Calculations with MACE-MPA-0, run in MACE, were set up to find the shear strain between [100] and [010] at which the mean nearest-neighbour distance of Ni3PtSiGe3 (Pm) reached 2.3695 Å, give or take 0.0009 Å. Only a fixed set of settings was available for the simulations: 0, +1.5, +3 and +4.5 %.

The initial run was made at 0 % and gave 2.3739 Å.

Since the first run, at one end of the settings, had landed too high, the remaining candidates all lay on one side of it. The calculation at +1.5 % followed and returned 2.3712 Å.

Drawing a straight line through the two latest results suggested about +2.4 %. The nearest setting, +3 %, gave 2.3667 Å.

In the end the target of 2.3695 Å was bracketed but not met. The results for the neighbouring settings +1.5 % and +3 % both fell outside the tolerance, with +1.5 % nearer at 2.3712 Å. Joining them with a straight line gave an estimate of about +2.1 % for the point where the target would be reached.